Goal: a lattice parameter c of 5.402 Å (within 0.010 Å) for SnGeSiC (Pmm2), to be reached by adjusting the pressure. All runs used r2SCAN in GPAW 26.7.0. The runs were limited to 0, 4, 8, 12 and 16 GPa. No other settings were possible.

A first calculation at 4 GPa gave 5.496 Å. Result too high. Because pressure usually shortens the lattice parameters, the search moved to 12 GPa, which returned 5.367 Å. The last two results, joined by a straight line, put the target near 9.8 GPa. The next run was at 8 GPa, the closest available, and gave 5.428 Å. No setting met the target of 5.402 Å. The neighbouring settings 8 GPa and 12 GPa bracketed it, but neither result was within the tolerance. The closest was 8 GPa, with 5.428 Å. A straight line between the two results reached the target at about 9.7 GPa.